**Tuning the band gap of In4Se3S (P3m1) by varying the biaxial strain in the (0001) plane**

For In4Se3S (P3m1), find the biaxial strain in the (0001) plane that gives a band gap of 1.34 eV, within 0.04 eV. Method HSE06, program VASP. The input structures are PBE+D3(BJ) relaxed structures. Runs are possible only at -2, -1, 0, +1 and +2 %.

The first setting, -2 %, gives 1.57 eV.
Since the first run already sat at an end of the range and came out too high, the search can only move the other way. -1 % gives 1.37 eV.
The target of 1.34 eV is met within tolerance, so the search stops here.